### GaP (wurtzite): setting the volume per atom by strain along [1-100] under uniaxial stress

The aim is to find the strain along [1-100] under uniaxial stress at which the volume per atom of GaP (wurtzite) reaches 20.215 Å³, to within 0.008 Å³. Calculations with PET-OMAD-S in UPET 0.3.1 are used for this. The available settings are limited to 0, +0.5, +1 and +1.5 %.

The search starts at +1.5 %, which gives 20.267 Å³.

Current value: too high. As stretching a crystal usually gives it more volume, the search turns to +1 %, which returns 20.215 Å³. That is close enough to 20.215 Å³, and the search finishes here.